Among 10 single layers, we seek a crystal whose electron affinity equals 4.71 eV to within 0.10 eV. Candidates are calculated one after the other with vdW-DF-cx, using SIESTA 5.4.2.

From earlier calculations, the band gap of the candidates is as follows.

```json
[
  {"candidate": "CdBr2", "band gap (eV)": 3.6},
  {"candidate": "NiSnBr4", "band gap (eV)": 0.4},
  {"candidate": "GeSnSe4", "band gap (eV)": 0.3},
  {"candidate": "LaIO", "band gap (eV)": 3.4},
  {"candidate": "CrCl3", "band gap (eV)": 1.8},
  {"candidate": "CdPb2Br6", "band gap (eV)": 3.2},
  {"candidate": "InF", "band gap (eV)": 2.3},
  {"candidate": "MoS2", "band gap (eV)": 1.8},
  {"candidate": "TlF", "band gap (eV)": 3.7},
  {"candidate": "AlCl3", "band gap (eV)": 5.4}
]
```

The selection relies on a trend found earlier for single layers: a larger band gap mostly accompanies a smaller electron affinity.

For GeSnSe4, the first candidate, the calculation gives 5.66 eV. The result exceeds the target. The next candidate is therefore CrCl3, whose band gap is larger at 1.8 eV. Its result is 4.71 eV. Since this crystal matches the target of 4.71 eV, the search concludes with it.